## Finding the strain along [001] under uniaxial stress that gives NaBF4 (Cmcm) a set band gap

For NaBF4 (Cmcm), the strain along [001] under uniaxial stress that gives a band gap of 8.07 eV, within 0.01 eV, is sought with WC calculations in Quantum ESPRESSO 7.5. The geometries come from an earlier relaxation with PBEsol. Runs can be made at -1.2, 0, +1.2 and +2.4 % and at no other settings.

The first run, at 0 %, gives 8.14 eV. This is above the target. To find the direction, a second run follows at +1.2 %, giving 8.10 eV. On a straight line through the last two points, the target lies at about +2.1 %. A run at the nearest setting, +2.4 %, gives 8.07 eV. This is within tolerance of the target, 8.07 eV, and the search ends after three runs.